We look for the strain along [0001] under uniaxial stress at which the minimum direct gap of MgZn3O4 (P3m1) reaches 1.242 eV, within 0.005 eV, using PBEsol in SIESTA 5.4.2. We can run at -2, -1, 0, +1 and +2 % only.

First, at 0 %: 1.278 eV. This lies above the target. A second run at −2 % sets the direction and gives 1.319 eV.

The linear estimate from the last two runs is about +1.8 %. At +2 %, the nearest setting available, the result is 1.228 eV. Drawing a straight line through the last two points puts the target near +1.4 %. We run the closest available setting, +1 %, and get 1.254 eV. Closest to 1.242 eV is +1 %, with 1.254 eV, but it still lies outside the tolerance, as does its neighbour in the pair +1 % and +2 %. The target lies between their results. Drawing a straight line between them, it would be met at about +1.5 %.